The search covers 14 films that contain phosphorus and seeks an ionisation energy of 5.42 eV, within 0.10 eV. Each step is one LDA calculation in GPAW 26.7.0. Before these calculations, each structure was relaxed with r2SCAN.

Known band gaps of the candidates, from earlier calculations:

| candidate | crystal structure | film | band gap (eV) |
|---|---|---|---|
| BP(10-10) | wurtzite | 13.8 Å | 0.44 |
| OsP2(010) | Pnnm | 11.8 Å | 0.53 |
| GaIn2AsP2(010) | Cc | 18.5 Å | 0.78 |
| Al2PN(11-20) | R3m | 8.7 Å | 0.72 |
| Al2GaAsP2(010) | Imm2 | 9.8 Å | 0.83 |
| YPO4(110) | I4_1/amd | 12.2 Å | 4.74 |
| AlGaInP3(010) | Cm | 7.9 Å | 1.32 |
| AlGeP(11-20) | P3m1 | 7.8 Å | 0.55 |
| Ga3Sb2P(100) | Imm2 | 8.3 Å | 0.81 |
| AlP(11-20) | wurtzite | 9.7 Å | 1.88 |
| AlPO4(110) | C222_1 | 10.2 Å | 5.16 |
| Al3As2P(110) | – | 12 Å, P at the surface | 1.01 |
| Ga2InAsP2(010) | Cm | 8.0 Å | 1.16 |
| AlGa2P3(100) | C2 | 5.8 Å | 0.48 |

Earlier results for films that contain phosphorus show that those with a larger band gap mostly have a higher ionisation energy. This guides the choice.

1. The first candidate is GaIn2AsP2(010). Its ionisation energy comes out as 5.28 eV.
2. Too low, so next a crystal with a larger band gap: Al3As2P(110), at 1.01 eV. It gives 5.44 eV.

That is the crystal we were looking for, found after two runs.